### Matching a target Young's modulus within crystals that contain tantalum

A crystal is sought among 11 crystals that contain tantalum whose Young's modulus lies within 10 GPa of 166 GPa. The candidates are calculated in turn with PET-OMat-S, run in UPET. Earlier calculations give the following values of formation energy for the candidates.

```
candidate    structure  formation energy (eV/atom)
TiTaNb2N4         P4mm                     -1.1624
Hf2Ta2NbCN4         Cm                     -1.2234
ZrHfTaN3        P2_1/m                     -1.5331
TaNbMo2           C2/m                     -0.0760
TaNbMo2           Pmmm                     -0.0758
TaV2Mn3Sn2        Amm2                      0.0277
Ta3V2CrC6         C2/m                     -0.4169
Ta2Cu           P4/mmm                      0.6856
ScTaFeCo          P4mm                     -0.2532
Hf6TaC4N3          R3m                     -1.2540
TaNbS8            P422                     -0.5501
```

For crystals that contain tantalum, earlier results suggest that a higher formation energy usually comes with a lower Young's modulus, so the choice follows that trend.

1. The first candidate is Ta2Cu. Its Young's modulus comes out as 104 GPa.
2. Since the value falls short of the target, we turn to a crystal with a lower formation energy, TaV2Mn3Sn2 (0.0277 eV/atom). Its result is 141 GPa.
3. The last two points, taken on a straight line, give about -0.4168 eV/atom as the formation energy for the target. The nearest remaining crystal is Ta3V2CrC6, at -0.4169 eV/atom, and it yields 430 GPa.
4. A straight line through the last two results puts the target at a formation energy of about -0.0108 eV/atom. Of the remaining candidates, TaNbMo2 (Pmmm) comes nearest (-0.0758 eV/atom) and gives 162 GPa.

This crystal is the one sought, and the search ends.